Among 14 crystals that contain lanthanum, one is sought whose Young's modulus equals 114.26 GPa, to within 6.00 GPa. Candidates are calculated one after another with MACE-MPA-0, using MACE.

The formation energies of the candidates are known from previous calculations and are given below.

| candidate | formation energy (eV/atom) |
|---|---|
| LaGaInNi (Cmmm) | -0.53 |
| LaYTa2O8 (C2) | -3.42 |
| LaMg2Ge2 (P-3m1) | -0.51 |
| LiLaTi2O6 (P4/mmm) | -3.16 |
| La2LuInO6 (R3) | -3.13 |
| LaScSi2O7 (C2) | -3.35 |
| LaScAl2O6 (P-3m1) | -3.25 |
| KLaZrTiO6 (P2/m) | -3.20 |
| KLaHf2Se6 (P4/mmm) | -1.37 |
| La2LuAlO6 (Pm) | -3.49 |
| K2LaLuS4 (C2/m) | -1.89 |
| LaNd (R-3m) | 0.00 |
| LaScO3 (P2/m) | -3.52 |
| LaCeTeO2 (I4mm) | -3.03 |

The choice of candidates rests on earlier findings for crystals that contain lanthanum, according to which their formation energies and Young's moduli mostly vary in opposite directions.

Starting with LaMg2Ge2, the calculated Young's modulus amounts to 64.35 GPa. As the result is too low, KLaHf2Se6 is chosen next, its formation energy of -1.37 eV/atom being lower. It produces 62.57 GPa. The calculation for KLaHf2Se6 departs from the target rather than approaching it. This indicates that other factors besides the formation energy play a part. The search goes on. As the result is too low, LaCeTeO2 is chosen next, its formation energy of -3.03 eV/atom being lower. It produces 98.20 GPa. Since the value falls short of the target, the search turns to a crystal with a lower formation energy, namely LaScSi2O7 (-3.35 eV/atom). The result is 149.59 GPa. A linear estimate from the last two results puts the target near a formation energy of -3.13 eV/atom. Of the candidates still available, La2LuInO6, at -3.13 eV/atom, is closest, and its calculation yields 116.92 GPa. The value lies within the tolerance of the target, and the crystal sought has been identified after five runs.